Among crystals of space group P1: finding a crystal with a given longitudinal speed of sound

The task was to find a crystal with a longitudinal speed of sound of 6.1 km/s, within 0.1 km/s, among 12 crystals of space group P1. Calculations used MACE-MPA-0 in MACE 0.3.16, one crystal after another.

Earlier calculations gave the volume per atom of each candidate. The table lists them.

```
candidate       volume per atom (Å³)
Ni2PtRuSi2Ge2                  14.24
ScInSiGeO7                     12.68
Zn3CdSi2Ge2O12                  9.42
SiGeSO3                        17.55
TiGe3N4O2                      14.71
ZrHf3Te2S2O4                   16.78
ZrHf2Ge3N8                     12.73
Na10In2Se3S5                   25.37
Y5In3O12                       13.78
MgCd2HgS4                      25.69
MgZnCd2O4                      14.45
MgZnCd2TeSe3                   29.21
```

The choice followed earlier results for crystals of space group P1. In these, the longitudinal speed of sound was mostly lower where the volume per atom was larger.

A first calculation on MgZnCd2O4 gave a longitudinal speed of sound of 5.1 km/s. The result was below the target. We chose Zn3CdSi2Ge2O12, whose volume per atom was smaller at 9.42 Å³. It gave 7.5 km/s. We drew a straight line through the last two results. It reached the target at a volume per atom of about 12.35 Å³. The closest remaining candidate was ScInSiGeO7 (12.68 Å³). It gave 6.9 km/s. Too high. The next candidate needed a larger volume per atom. Ni2PtRuSi2Ge2 had 14.24 Å³ and gave 5.1 km/s. Fitting a straight line to the last two results gave a volume per atom of about 13.37 Å³. The next run was on Y5In3O12, with 13.78 Å³. The value was 6.1 km/s. That was within the tolerance, so this crystal was the one sought. No more crystals were tried.